At which pressure does the volume per atom of Ga2S3 (Cc) come to 20.180 Å³, within 0.100 Å³? We answer this with calculations using r2SCAN in the unnamed plane-wave code. The setup permits runs at 0, 2, 4 and 8 GPa. No intermediate or further settings enter the calculation.

At 0 GPa, the first calculation yields 21.974 Å³. So far the value is too high. We know that pressure lowers the volume per atom. The next run therefore uses 4 GPa and returns 20.164 Å³. This is close enough to the target of 20.180 Å³, and the protocol ends after two runs. We interpolate between the runs and find 20.180 Å³ at about 3.96 GPa.